The question here is at which pressure the maximum zone-centre phonon frequency without LO shift of LiCl (rock salt) reaches 308.8 cm⁻¹, within 4.0 cm⁻¹. It is answered with PBEsol calculations in GPAW 26.7.0. For this question the available runs cover 0, 2, 4 and 6 GPa only.

The first run, at 0 GPa, gives 223.3 cm⁻¹. The opening run sat at the end of the available range and fell short of the target. Only one direction is left to try, so 2 GPa follows, with a result of 256.7 cm⁻¹. By a linear estimate from the last two runs, the target should lie near 5.1 GPa. Using the closest available setting, 6 GPa, gives 308.2 cm⁻¹. The result lies within the allowed deviation from the target, so the search ends after three runs.